### Crystals of space group R3m: selection by effective electron mass

Among 15 crystals of space group R3m, a crystal is sought whose effective electron mass equals 0.55 mₑ, within 0.03 mₑ. Each candidate is calculated in turn with GLLB-SC in GPAW. Structural relaxation preceded the calculations and was carried out with PBE.

Values of the minimum direct gap, taken from earlier calculations, are shown for every candidate in the table.

| candidate | minimum direct gap (eV) |
|---|---|
| KBrO3 | 6.1 |
| AlBAs2 | 0.8 |
| Sr2IBrCl2 | 7.7 |
| ZnPbS2 | 2.8 |
| AlBiO3 | 5.1 |
| ZnCdTe2 | 1.2 |
| Ga2AsP | 1.4 |
| CdPbSe2 | 2.5 |
| TiSn3TeS7 | 0.7 |
| SrTiSnPbO6 | 5.0 |
| BaTiO3 | 5.0 |
| GaAlP2 | 2.9 |
| Tl3SbTe3 | 1.4 |
| Sr2ClF3 | 10.7 |
| HgPbS2 | 1.6 |

Among crystals of space group R3m, a larger minimum direct gap has mostly gone with a larger effective electron mass in earlier results. The choice of candidate follows this.

As a starting point, Sr2IBrCl2 is calculated, giving an effective electron mass of 0.38 mₑ.

A larger minimum direct gap is needed after this low result, and Sr2ClF3, at 10.7 eV, is calculated next, giving 0.54 mₑ.

With this value inside the tolerance, the search is complete after two runs.